Which of 10 crystals that contain arsenic has an estimated Vickers hardness of 3.6 GPa, within a tolerance of 0.1 GPa? To answer this, the estimated Vickers hardness of individual candidates is calculated in turn with PET-OMat-S in UPET.

Values of the volume per atom, obtained in earlier calculations, are available for all candidates and are given below.

\begin{tabular}{lrr}
\hline
candidate & structure & volume per atom (Å³) \\
\hline
Al2Ga4As3P3 & P1 & 22.243 \\
Ga2In2As3P & Pmm2 & 25.855 \\
Al2In2SbAs3 & Pm & 28.034 \\
Ga2In2SbAs3 & R3m & 28.329 \\
AlGaSbAs & Cm & 26.750 \\
In4SbAs2P & Cm & 30.474 \\
Al2Ga3As4P & Cm & 23.089 \\
In6SbAsP4 & Pm & 28.503 \\
AlGa4As5 & I-4 & 23.762 \\
Al2Ga2Sb3As & R3m & 28.404 \\
\hline
\end{tabular}

As earlier results for crystals that contain arsenic show, those with a larger volume per atom mostly have a lower estimated Vickers hardness, and this relationship informs the order in which candidates are examined.

The search begins with In6SbAsP4, for which the calculation gives 4.2 GPa. The result is above the target, which points to a crystal with a larger volume per atom. For In4SbAs2P, with a volume per atom of 30.474 Å³, the value obtained is 3.5 GPa. As this value is within the tolerance of the target, the search is concluded, and this crystal is the one sought.